**Matching a set lattice parameter c for VGaTe4 (P2/m) by varying the pressure**

The aim is to find the pressure at which the lattice parameter c of VGaTe4 (P2/m) reaches 7.24 Å, to within 0.01 Å. This is determined from calculations with PBE+D3(BJ) in the unnamed code. Results can only be obtained for 0, 1, 2 and 3 GPa.

A first run at 0 GPa yields 7.27 Å. At this stage the result is too high. It is known that pressure usually shortens the lattice parameters, so the search moved to 1 GPa, which gave 7.23 Å. The result is within the tolerance, and no further runs are needed.